**Finding the biaxial strain in the (11-20) plane that gives ZrCo6Ge6 (P6/mmm) a chosen in-plane stress**

This section describes a search for the biaxial strain in the (11-20) plane that brings the in-plane stress of ZrCo6Ge6 (P6/mmm) to -8.1 GPa, within a tolerance of 0.7 GPa. All runs used LDA in Quantum ESPRESSO 7.5. Only the settings -1.6, -0.8, +0.8 and +1.6 % are accessible in these calculations.

We started at +1.6 %, which gives 6.6 GPa. Our value is too high. We know that more stretching needs more tensile stress, so the next setting to try is +0.8 %, and it yields 3.5 GPa. A straight line through the last two runs reaches the target at about -2.19 %. The nearest available setting is -1.6 %, which gives -7.7 GPa. With this, the target of -8.1 GPa is met within the tolerance, and the search is finished after three runs.